Finding the biaxial strain in the (001) plane that gives Zn3Te2S (C222) a chosen mean nearest-neighbour distance

Problem: find the biaxial strain in the (001) plane for which the calculated mean nearest-neighbour distance of Zn3Te2S (C222) lies within 0.002 Å of 2.458 Å. Method: Stillinger-Weber, in LAMMPS. Only the following settings are available for runs: -2.4, -1.2, 0, +1.2 and +2.4 %.

We begin at 0 % and obtain 2.474 Å. The value so far is too high. Since stretching a crystal usually moves its atoms apart, the next setting should be -2.4 %. The run at -2.4 % gives 2.458 Å. The value falls within the tolerance, so no further runs are needed. In all, the search took two runs.